At what thickness of a film with (010) faces does the mean nearest-neighbour distance of AlBN2 (Pmc2_1) come to 1.6643 Å, within 0.0002 Å? To answer this, we carried out PBE calculations with the unnamed plane-wave code. The setting can take only the values 5, 10.1, 15.1 and 20.1 Å, and no other values were available for the calculations.

We started at 20.1 Å, which gives 1.6651 Å. Because the first run was made at an extreme setting and its value came out too high, the search can move in one direction only. With 10.1 Å, the result is 1.6643 Å. With 1.6643 Å at 10.1 Å, the target is met, after two runs.